## Crystals of space group Pmm2: screening by mean nearest-neighbour distance

The aim is to find, among 8 crystals of space group Pmm2, one with a mean nearest-neighbour distance of 3.0078 Å (tolerance 0.0400 Å). Candidates are calculated one by one using rVV10 in the unnamed code.

Each candidate's mean atomic mass, known in advance, is as follows.

| candidate | mean atomic mass (u) |
|---|---|
| MgZn2Sn5O8 | 54.79 |
| SrPbPBr | 101.42 |
| BaPbAsCl | 113.73 |
| BaPbNCl | 98.50 |
| BaPbPCl | 102.74 |
| SrPbPCl | 90.31 |
| Mg2ZnSn5O8 | 52.22 |
| SrPbPI | 113.17 |

Among crystals of space group Pmm2, a higher mean atomic mass has mostly gone with a larger mean nearest-neighbour distance in earlier results. The search used this as a guide.

The first candidate is SrPbPBr, with a mean nearest-neighbour distance of 2.8476 Å. As the result falls short of the target, the next candidate has a higher mean atomic mass. SrPbPI (113.17 u) yields 2.9089 Å. To bring the value up, a candidate with a higher mean atomic mass is needed. BaPbAsCl, whose mean atomic mass is 113.73 u, gives 3.0341 Å. This crystal meets the target within the tolerance, and the search finished after three runs.